Search of crystals of space group P4/mmm for a given bulk modulus

Target: a bulk modulus of 43.9 GPa within 3.0 GPa, among 12 crystals of space group P4/mmm. Each candidate is calculated in turn with PET-MAD-S 1.6 in UPET. The table lists the volume per atom of each candidate, as obtained in earlier calculations.

| candidate | volume per atom (Å³) |
|---|---|
| LaSc2S4Cl | 28.913 |
| MgHgS2 | 19.697 |
| Lu6ZnSnC2 | 20.739 |
| Ge2TeSe | 24.635 |
| CsTlF2 | 24.536 |
| GaH2F | 11.294 |
| AgAu | 17.611 |
| CaPbF4 | 15.423 |
| CsCd4AsN2 | 22.375 |
| Li3TlTe2Se | 28.783 |
| CaMgS2 | 20.594 |
| AlTlBi2 | 28.476 |

For crystals of space group P4/mmm, earlier results link a larger volume per atom mostly to a lower bulk modulus. The search uses this to choose candidates.

The first candidate is CsTlF2, with a bulk modulus of 30.2 GPa. To bring the value up, Lu6ZnSnC2 with a smaller volume per atom (20.739 Å³) is calculated next: 97.3 GPa. Too high. Next is CsCd4AsN2, whose volume per atom is larger at 22.375 Å³, giving 42.1 GPa. The value falls inside the tolerance, so the search stops with this crystal.